Crystals that contain lithium with a given longitudinal speed of sound

Among 12 crystals that contain lithium, one with a longitudinal speed of sound of 4.1 km/s within 0.2 km/s is sought. PBE calculations in the unnamed plane-wave code treat one candidate at a time. For each candidate, the volume per atom is known from earlier calculations:

```
candidate,structure,volume per atom (Å³)
NaLiNb2O6,R3,12.38
Li4Zn4As3P,P-43m,17.21
LiReO4,Fd-3m,14.29
Li7Pb2,Cmmm,18.72
LiY2Si2,P4/mbm,21.41
Li2NbVO6,R-3,10.09
LiAl2Co,Heusler,12.57
LiAuTe,Fddd,27.00
LiZnAs,half-Heusler,17.70
Li2TiCoO4,C2/m,9.17
Li2TiF6,P4_2/mnm,11.20
LiInTeO,Pmm2,22.05
```

Within crystals that contain lithium, earlier data link a larger volume per atom with a lower longitudinal speed of sound in most cases. This guides the choice, and the rule is not applied beyond crystals that contain lithium.

A first calculation for LiInTeO yields 3.2 km/s. The result falls short of the target. Next is Li7Pb2, whose volume per atom is smaller at 18.72 Å³, and it gives 3.3 km/s. The next candidate, Li4Zn4As3P, has a smaller volume per atom of 17.21 Å³ and gives 5.1 km/s. By linear estimate from the last two results, the target lies near a volume per atom of 18.05 Å³. The closest remaining candidate, LiZnAs at 17.70 Å³, gives 4.8 km/s. No untried candidate has a volume per atom between 17.70 Å³ and 18.72 Å³, the interval indicated by the search rule and the results obtained. The search stopped after four runs. Closest value: 4.8 km/s, for LiZnAs.